## Biaxial strain in the (001) plane required for a target density in Ti5S8 (C2/m)

Calculations with SevenNet-0 in SevenNet are used to find the biaxial strain in the (001) plane at which Ti5S8 (C2/m) has a density of 3.525 g/cm³, within 0.008 g/cm³. The available settings are limited to -1.2, 0, +1.2 and +2.4 %.

The search is started at 0 %, where 3.474 g/cm³ is obtained. The value obtained so far is too low. Since stretching a crystal usually lowers its density, -1.2 % was run next, and 3.527 g/cm³ was obtained.

The target of 3.525 g/cm³ is thereby met within the tolerance. No further runs are needed. Exactly 3.525 g/cm³ is estimated, by interpolation, to be reached at about -1.15 %.